To find the strain along [11-20] under uniaxial stress at which CoNi2Cu (R3m) attains a transverse strain of -0.66 %, within 0.07 %, we performed a series of EAM calculations with LAMMPS 22 Jul 2025. Since runs are possible only at -2.4, -1.2, +1.2 and +2.4 %, the answer is restricted to these values.

The search started from +1.2 %, which gives a value of -0.35 %. It is known that a crystal that is stretched in one direction usually shrinks across it. As the current result was too high, this pointed to +2.4 % as the next setting, and the run there gave -0.69 %. This value lies within the tolerance, so the search was complete after two runs. An interpolation between the calculated points places the exact value of -0.66 % at approximately +2.29 %.